Searching crystals of three elements for a chosen formation energy

The aim was to find, among 11 crystals of three elements, one whose formation energy is -2.243 eV/atom to within 0.090 eV/atom, calculating candidates one after another with MACE-MPA-0+D3(BJ) in MACE 0.3.16.

The table below lists the mean nearest-neighbour distance of each candidate, as known from earlier calculations.

| candidate | structure | mean nearest-neighbour distance (Å) |
|---|---|---|
| CaGa4O7 | C2/c | 1.88 |
| Al2In3As5 | Cm | 2.53 |
| Zr2Hf3Se10 | P-3m1 | 2.68 |
| LiGaO2 | Pna2_1 | 1.89 |
| In6AsP5 | Cm | 2.57 |
| SrCd2O3 | Immm | 2.30 |
| ScAlN2 | R-3m | 2.11 |
| Bi2TeS2 | I4_1md | 2.71 |
| YAlO3 | C2/m | 1.97 |
| Zr3Se4S2 | C2/m | 2.61 |
| Zn5HgS6 | P3m1 | 2.35 |

Earlier results for crystals of three elements show that those with a larger mean nearest-neighbour distance mostly have a higher formation energy, which guides the choice among these candidates.

A first calculation for Zr2Hf3Se10 yields a formation energy of -1.368 eV/atom.

This is too high, so we turned to a crystal with a smaller mean nearest-neighbour distance: Zn5HgS6, whose mean nearest-neighbour distance is 2.35 Å, gives -0.741 eV/atom.

The outcome for Zn5HgS6 runs against the rule of thumb, showing that the mean nearest-neighbour distance does not account for everything. The search continued. Since the result is too high, we chose LiGaO2, whose mean nearest-neighbour distance is smaller at 1.89 Å, and obtained -2.232 eV/atom.

The target, -2.243 eV/atom, is thus matched within the tolerance, and the search ends with this crystal after three runs.